Question: at which pressure does the minimum direct gap of MoN2 (P6_3/mmc) reach 1.384 eV, within 0.008 eV? Calculations with mBJ in VASP answer it. Structures: relaxed first with r2SCAN, a separate method. The calculations can be done at 0, 5, 10, 15 and 20 GPa and at no other setting.

The first run is at 0 GPa. It gives 1.270 eV. A value that is too low at an end setting leaves one direction open. The search takes that direction. 5 GPa gives 1.311 eV.

From the last two runs, a straight line puts the target at about 13.9 GPa. At 15 GPa the value is 1.389 eV. The result is close enough to the target 1.384 eV. No further run is needed.